### Choosing the biaxial strain in its plane that gives Zn2BrN (single layer) a target band gap

Using SIESTA 5.4.2 and LDA, we search for the biaxial strain in its plane at which Zn2BrN (single layer) reaches a band gap of 0.926 eV within 0.004 eV. Calculations are available only at the following settings: -2, -1, 0, +1 and +2 %.

To start, we try 0 %, which gives 0.995 eV. So far the value is above the target. A second point at +2 % gives 1.014 eV. That step went the wrong way, so the next run is at −2 %, on the other side. It gives 0.929 eV. With 0.929 eV at −2 %, the target is met. In total, three runs were needed.